Strain normal to the plane of Si3GeC2 (Cm) as a function of biaxial strain in the (001) plane

For Si3GeC2 (Cm), which biaxial strain in the (001) plane gives a strain normal to the plane of 0.7 %? Within 0.1 % is close enough. Calculations with LDA in CP2K will tell. Calculations can be run at -1.5, -0.75, +0.75 and +1.5 %, and at no other setting.

To begin, we take -1.5 %. This yields 1.1 %. The current value is too high. It is known that a crystal that is stretched in a plane usually gets thinner across it. This points towards +0.75 %, which gives -0.5 %. A straight line through the last two runs reaches the target at about -0.94 %. The nearest setting available is -0.75 %. It gives 0.5 %. We stop here with no setting found. Between the neighbours -1.5 % and -0.75 %, the results straddle 0.7 %. Neither is within the tolerance. -0.75 % is nearest, giving 0.5 %. A straight line through both results hits the target at around -1.00 %.